Among 14 tantalum-doped crystals, which one reaches a substitution energy of 0.577 eV within 0.090 eV? PET-OMAD-S calculations in UPET 0.3.1 test one candidate at a time.

The following table lists the distance to the site's neighbours for every candidate, taken from earlier calculations.

```
candidate  crystal structure                      defect  mean distance to neighbours (Å)
Zr3NbC4                 R-3m  Ta-doped, cell of 32 atoms                           2.2545
Zr4HfN4                 I4/m  Ta-doped, cell of 36 atoms                           2.2153
ZrAlWC                 P-6m2  Ta-doped, cell of 32 atoms                           2.1672
Rh3W                P6_3/mmc  Ta-doped, cell of 24 atoms                           2.7170
HfWO5                   Pmma  Ta-doped, cell of 28 atoms                           1.9606
TiWSi4                  F222  Ta-doped, cell of 36 atoms                           2.8124
TiNbN2                  Pmm2  Ta-doped, cell of 32 atoms                           2.1748
WSi2                  I4/mmm  Ta-doped, cell of 27 atoms                           2.6280
WO3                   P4/nmm  Ta-doped, cell of 32 atoms                           1.9343
ZrCu4Ag                F-43m  Ta-doped, cell of 24 atoms                           2.8491
Sc2C               CdI2 type  Ta-doped, cell of 27 atoms                           2.0861
TiNbCN                P4/mmm  Ta-doped, cell of 32 atoms                           2.1590
Zr3NbC2N2               R-3m  Ta-doped, cell of 32 atoms                           2.2371
Li2PtOsO6                R-3  Ta-doped, cell of 40 atoms                           1.9588
```

Among tantalum-doped crystals, a larger distance to the site's neighbours has mostly gone with a higher substitution energy in earlier results, and the search uses this as a guide.

1. First comes Ta-doped Zr3NbC2N2. Its substitution energy is −0.203 eV.
2. This is too low, so the next candidate has a larger distance to the site's neighbours: Ta-doped Zr3NbC4, at 2.2545 Å. It gives 0.260 eV.
3. The result is too low. A crystal with a larger distance to the site's neighbours follows, Ta-doped WSi2 at 2.6280 Å, and gives −0.107 eV.
4. This goes against the rule of thumb: the value for Ta-doped WSi2 lies further from the target. Other factors besides the distance to the site's neighbours play a part. Since the value lies below the target, Ta-doped Rh3W is chosen next for its larger distance to the site's neighbours of 2.7170 Å. It yields −1.340 eV.
5. The rule of thumb fails for Ta-doped Rh3W, whose result moved away from the target. The distance to the site's neighbours does not settle the matter alone. Since the value lies below the target, Ta-doped ZrCu4Ag is chosen next for its larger distance to the site's neighbours of 2.8491 Å. It yields 1.448 eV.
6. By a linear estimate, the target lies at a distance to the site's neighbours of about 2.8078 Å. The next candidate is Ta-doped TiWSi4, nearest at 2.8124 Å, with a result of 0.541 eV.

This is the crystal that was looked for, and the search stops here.